Which of 11 crystals of three elements has a formation energy of -0.9357 eV/atom, within 0.0500 eV/atom? Candidates were calculated one after another with PBEsol in GPAW.

Earlier calculations provide the mean nearest-neighbour distance for every candidate, as given below.

```
candidate,mean nearest-neighbour distance (Å)
AlIn2Sb3 (P3m1),2.734
Si3Ge4Sn3 (Cm),2.472
Ni4Au5Sn3 (P3m1),2.632
Pt3SiGe (Cmcm),2.492
Ti2GeO (Cmmm),2.155
CaCo2P2 (I4/mmm),2.366
Al2BiAs (R3m),2.540
HfTiF6 (Fm-3m),2.022
LiIn2Ru (Heusler),2.780
ZrMo7Si8 (Pmmm),2.515
Al3AsP2 (P3m1),2.384
```

The choice of the next candidate was based on earlier results for crystals of three elements, in which a larger mean nearest-neighbour distance mostly accompanies a higher formation energy. For Ti2GeO, the first candidate, the calculated formation energy is -1.3218 eV/atom. Being too low, the value calls for a larger mean nearest-neighbour distance. For CaCo2P2, with 2.366 Å, the result is -0.9341 eV/atom. Accordingly, this is the crystal being sought, found after two runs.